# Determination of the biaxial strain in the (001) plane at which SiGe2SnO8 (C2/m) attains a target mean nearest-neighbour distance

Calculations with PBEsol in VASP 6.6.1 were used to find the biaxial strain in the (001) plane that brings the mean nearest-neighbour distance of SiGe2SnO8 (C2/m) to 1.8390 Å within 0.0007 Å. The computed settings are restricted to -1, -0.5, 0, +0.5 and +1 %.

The first run, at 0 %, gives 1.8455 Å.

Because stretching a crystal usually moves its atoms apart and the present value is too high, setting −1 % was taken next. It gave 1.8387 Å. The deviation from the target of 1.8390 Å is within the tolerance, and the search ends after two runs.